This section traces a search for the share of Al replaced by Ga at which the lattice parameter c of Al2NiCu (P4/mmm) equals 5.882 Å, within 0.001 Å, based on PET-OMat-S calculations performed in UPET. Calculations are available only at the following settings: 0, 6.25, 12.5 and 25 %.

The first run, at 12.5 %, gives 5.875 Å.

That falls short of the target. To learn which way the value moves, a second run is made at 25 %, yielding 5.882 Å.

That result is close enough to the target, so no further runs are needed. In total the search took two runs.